**Strain along [100] under uniaxial stress and the uniaxial stress of GeC (Pm)**

Calculations with PBE in GPAW show at which strain along [100] under uniaxial stress the uniaxial stress of GeC (Pm) comes to −2.351 GPa, within 0.200 GPa. Only the settings -1, -0.5, +0.5 and +1 % are available for runs.

A first run at −0.5 % gives −1.239 GPa. A value that is too high calls for a change of setting. Since more stretching needs more tensile stress, the change went toward −1 %. This gave −2.448 GPa. The result lies within the tolerance. No further runs are needed. Interpolation between the runs puts an exact value of −2.351 GPa near −0.960 %.